At what biaxial strain in the (0001) plane does the volume per atom of TiSiC2 (R3m) come to 11.553 Å³, within a tolerance of 0.030 Å³? Calculations with PET-MAD-S 1.6+D3(BJ) in UPET are used to find out. Calculations for this entry are available only at -1, 0, +1 and +2 %.

The search begins at +2 %, where the result is 11.883 Å³.

So far the result is too high. It is known that stretching a crystal usually gives it more volume, so 0 % is the natural next step, and it gives 11.537 Å³. This result lies within the tolerance, and the search ends.